The task is to find, among 16 crystals that contain lithium, one with a minimum direct gap of 3.165 eV, to within 0.100 eV. Each candidate needs its own r2SCAN+rVV10 calculation in VASP 6.6.1. The following table shows, for each candidate, the formation energy that earlier calculations report.

```
candidate,formation energy (eV/atom)
Li2VSbO6 (R-3),-2.1840
LiScRhSb (F-43m),-0.9435
LiAlBr4 (P-4m2),-1.3004
LiAlTe2 (P3m1),-0.6984
LiMgAs (half-Heusler),-0.8872
LiYS2 (R-3m),-2.1935
Li2MgSnS4 (Pc),-1.2705
LiGaO2 (P4mm),-1.7480
LiHF2 (R-3m),-2.5054
Li2SbPO6 (R-3),-2.0193
LiYSe2 (R-3m),-1.9766
LiInSe2 (R-3m),-0.9905
LiYRhSb (F-43m),-0.9294
Li2TaNbO6 (C2),-2.8799
NaLiTa2O6 (Amm2),-2.9086
Li2NbSbO6 (R-3),-2.3431
```

Among crystals that contain lithium, those with a higher formation energy mostly have a smaller minimum direct gap in earlier results, and this guides our choice. The search begins with LiScRhSb. The calculation yields a minimum direct gap of 1.350 eV. That is too low, so the next candidate has a lower formation energy: LiAlBr4, with -1.3004 eV/atom. It gives 1.151 eV. LiAlBr4 goes against the rule of thumb and takes the value further from the target. Clearly the formation energy alone does not decide, and you carry on. Since the value falls short of the target, Li2SbPO6 comes next, with a lower formation energy of -2.0193 eV/atom. It gives 3.170 eV. Li2SbPO6 meets the target with 3.170 eV, after three runs.